A search was undertaken among 11 crystals that contain magnesium for an entropy at 298 K of 37.19 J/(K·mol of atoms), within 1.00 J/(K·mol of atoms). Candidates are treated individually, with PET-OMAD-S in UPET.

The search can draw on the mean atomic mass, which is known for each candidate and listed below.

| candidate | structure | mean atomic mass (u) |
|---|---|---|
| MgCd2Te3 | I-4m2 | 105.32 |
| Ca2MgC3N6 | C2/m | 18.71 |
| MgSe | rock salt | 51.64 |
| MgNi3C | Pm-3m | 42.48 |
| MgCuSn | half-Heusler | 68.85 |
| CaMg2Bi2 | P-3m1 | 101.33 |
| MgO | wurtzite | 20.15 |
| MgPt | WC type | 109.69 |
| YMg | CsCl type | 56.61 |
| MgHgS2 | P-4m2 | 72.25 |
| Mg3TiB8 | P6/mmm | 17.27 |

Among crystals that contain magnesium, earlier results indicate that a higher mean atomic mass mostly goes with a higher entropy at 298 K. The selection of candidates is guided accordingly.

The first candidate is MgSe, whose entropy at 298 K comes out as 33.63 J/(K·mol of atoms). The result lies below the target. Accordingly, YMg was selected, whose mean atomic mass of 56.61 u is higher. Its calculation yielded 36.80 J/(K·mol of atoms). The result matches the target of 37.19 J/(K·mol of atoms), so this is the crystal that was looked for.